The biaxial strain in its plane at which the mean nearest-neighbour distance of WSeS (single layer) reaches 2.4770 Å, within 0.0010 Å, was sought by calculations at the PBE level with SIESTA 5.4.2. For this search, computations are limited to the settings -1.5, -0.75, 0, +0.75 and +1.5 %.

The first run, at +0.75 %, gave 2.4875 Å. A value that is too high has been obtained up to this point. Since stretching a crystal usually moves its atoms apart, the setting −0.75 % is selected next, and the result is 2.4771 Å. The target is reached at −0.75 %, with 2.4771 Å. The search was thus completed after two runs.